This section searches 11 crystals that contain phosphorus for one with a longitudinal speed of sound of 4.00 km/s, to within 0.06 km/s. Candidates are calculated one at a time with PET-MAD-S 1.6 in UPET.

For each candidate, the mean nearest-neighbour distance is already known from earlier calculations. These values are listed below.

| candidate | mean nearest-neighbour distance (Å) |
|---|---|
| In5As3P2 (R3m) | 2.590 |
| SrLa2P2Cl2 (Cc) | 2.884 |
| GaIn2BiP2 (P3m1) | 2.518 |
| In2AsP (Pca2_1) | 2.575 |
| Al2GaInP4 (Pm) | 2.384 |
| In6PN5 (P3m1) | 2.188 |
| Lu4PN3 (Pm-3m) | 2.481 |
| Ga4As3P (Pmm2) | 2.412 |
| AlGa5As3P3 (Cm) | 2.387 |
| Ga5As2P3 (R3m) | 2.381 |
| Ga2CuPS2 (I-4m2) | 2.313 |

The choice was guided by a trend seen in earlier results for crystals that contain phosphorus, namely that a larger mean nearest-neighbour distance mostly comes with a lower longitudinal speed of sound.

For In2AsP, the first candidate, the longitudinal speed of sound is 4.27 km/s. The value exceeds the target, and the search therefore moves to a larger mean nearest-neighbour distance. For In5As3P2, with a mean nearest-neighbour distance of 2.590 Å, the result is 4.24 km/s. With the result too high, SrLa2P2Cl2 is chosen next for its larger mean nearest-neighbour distance of 2.884 Å. It gives 3.96 km/s. This crystal is therefore the one that was sought, found after three runs.